Problem: at which biaxial strain in the (001) plane does the density of TiNbRu2 (P4/mmm) reach 9.66 g/cm³, to within 0.01 g/cm³? We answer this with PBEsol calculations in VASP. Keep in mind that calculations are available only at -1, 0, +1 and +2 %, so the answer has to be one of these settings.

The first run, at 0 %, gives 9.61 g/cm³. So far the result is too low. Recall that stretching a crystal usually lowers its density. Following that, we try -1 % next and obtain 9.66 g/cm³. This meets the target of 9.66 g/cm³ within the tolerance, so no further runs are needed.